The goal is a Fermi velocity of 2.00 ×10⁵ m/s, within 0.08 ×10⁵ m/s, found among 10 crystals with the Heusler structure that contain molybdenum. The Fermi velocity of each candidate is calculated in turn with PBEsol in VASP.

We have the volume per atom for all candidates from earlier calculations. They are listed here.

```
candidate  volume per atom (Å³)
TiRe2Mo                   14.81
CoW2Mo                    14.35
Ni2CuMo                   11.86
Ti2AlMo                   15.53
AlRuMo2                   14.66
Ti2NiMo                   14.04
AlCo2Mo                   12.29
TiNbMo2                   15.78
Ti2IrMo                   14.71
MnMo2Si                   13.51
```

Earlier results for crystals with the Heusler structure that contain molybdenum show that those with a larger volume per atom mostly have a higher Fermi velocity. We use this to choose the next candidate.

First up is CoW2Mo, with a Fermi velocity of 2.52 ×10⁵ m/s.

The result is too high. We move to MnMo2Si, whose volume per atom is smaller at 13.51 Å³, and get 3.29 ×10⁵ m/s.

With MnMo2Si the result moved further from the target, so the volume per atom is only a rough guide. We continue. Since the result is too high, we turn to Ni2CuMo, which has a smaller volume per atom (11.86 Å³). It gives 2.03 ×10⁵ m/s.

That matches 2.00 ×10⁵ m/s within the tolerance, so this is our crystal.